Calculations with PBEsol, run in VASP 6.6.1, are used to find the biaxial strain in the (001) plane that gives Ba2HfTiO6 (P4mm) a band gap of 2.58 eV within 0.01 eV. The available settings are limited to -3.6, -2.4, -1.2 and 0 %, and no runs can be made at other values.

The initial run at 0 % gives a value of 2.40 eV. The first value, obtained at the extreme setting, falls short of the target. Only one side is left open, and the next run, with -2.4 %, gives 2.52 eV.

By a linear estimate from the last two runs, the target lies near -3.6 %. The closest available setting, -3.6 %, gives 2.58 eV. Since this is within the tolerance, the search is closed, having taken three runs in total.